# Control of the biaxial strain in the (001) plane to set the volume per atom of Ga2In2Sb3P (Amm2)

The target is a volume per atom of 29.72 Å³ ± 0.04 Å³ for Ga2In2Sb3P (Amm2). The biaxial strain in the (001) plane is varied and each setting is evaluated with PBEsol in VASP. Calculations are available only at the following settings: 0, +0.8, +1.6 and +2.4 %.

The first run, at 0 %, gives 29.16 Å³. The current value is too low. Since stretching a crystal usually gives it more volume, the next run uses +0.8 % and gives 29.39 Å³. Taking the last two results as linear gives about +1.95 % for the target. The nearest available setting is +1.6 %, with 29.59 Å³. A linear fit to the two most recent results places the target near +2.12 %. At +2.4 %, the nearest setting available, the result is 29.79 Å³. No setting meets the tolerance. The target of 29.72 Å³ lies between the results for +1.6 % and +2.4 %, which are neighbouring settings, but neither result is close enough. The closest is +2.4 %, at 29.79 Å³. Linear interpolation between the two places the target at about +2.12 %.